For Li2O (antifluorite), the aim is to find the biaxial strain in the (110) plane at which the maximum zone-centre phonon frequency without LO shift becomes 541.24 cm⁻¹, within 2.00 cm⁻¹. This was done with rigid-ion Morse, using LAMMPS. Keep in mind that we can run it at 0, +1.2, +2.4 and +3.6 %, and at no other setting.

I started at 0 %, which gave 561.21 cm⁻¹. Next comes +1.2 %, with a result of 551.19 cm⁻¹. The reason for this choice is that the first run, at an end of the available settings, gave a value that was too high, which leaves only one side open.

A straight line through the last two runs reaches the target at about +2.4 %. The nearest setting available is +2.4 %, which gave 540.93 cm⁻¹. That meets the target within the tolerance, so there was no need to go further. In all, the search used three runs.